### On the biaxial strain in the (001) plane required for a given mean nearest-neighbour distance in FeCoNiCu (Pmm2)

The question addressed here is what biaxial strain in the (001) plane gives FeCoNiCu (Pmm2) a mean nearest-neighbour distance of 2.4987 Å, allowing a deviation of 0.0030 Å. It is answered by calculations with CHGNet 0.3.0 in the chgnet package. Calculations are available only at -1.5, 0, +1.5 and +3 %.

The value obtained at 0 %, the starting point, is 2.4611 Å.
The result up to this point is too low. Given that stretching a crystal usually moves its atoms apart, the setting +1.5 % is taken next, and it gives 2.4853 Å.
A straight line through the last two runs reaches the target at about +2.3 %. The nearest available setting, +3 %, gives 2.4983 Å.
This agrees with the target of 2.4987 Å within the tolerance, and the search ends after three runs.